# Determination of the pressure that yields a prescribed change in volume per atom in AlN (wurtzite)

A sequence of runs with PBEsol in ABINIT is carried out to identify the pressure at which the change in volume per atom of AlN (wurtzite) equals -1.38 % within 0.10 %. The settings considered here are restricted to 1.5, 3, 4.5 and 6 GPa.

Starting at 4.5 GPa, the calculation gives -2.13 %. The value is too low. To determine which way the setting should be changed, a further run is performed at 3 GPa, which gives -1.44 %. With this value, the target of -1.38 % is met within the tolerance, so the search was ended after two runs.